Screening crystals that contain magnesium for a given volume per atom

We search 11 crystals that contain magnesium for a volume per atom of 24.3 Å³, within 0.6 Å³, calculating one candidate after another with rev-vdW-DF2 as implemented in VASP. We already know the mean atomic mass of each candidate, collected in the table below.

```
candidate	mean atomic mass (u)
Mg2ZnSn3O6 (Pm)	47.18
MgSnSe2 (P4mm)	75.24
Ca2MgO3 (Immm)	25.41
MgGe2SnTe5 (P3m1)	102.92
Mg2CdSn5Se8 (Pm)	86.65
MgPb2O3 (P4mm)	81.12
MgCdCu2O4 (P4mm)	40.98
Y4MgZnS8 (F-43m)	50.13
MgGe2O3 (P4mm)	36.26
Mg2ZnO3 (P4/mmm)	27.00
MgPbSe2 (Cm)	97.36
```

The choice is guided by earlier results for crystals that contain magnesium: those whose mean atomic mass is higher mostly have a volume per atom that is larger.

The first candidate is MgSnSe2, with a volume per atom of 27.3 Å³. With the result above the target, we try Y4MgZnS8, whose mean atomic mass of 50.13 u is lower. Its result is 23.9 Å³. So this crystal is the one sought, found in two runs.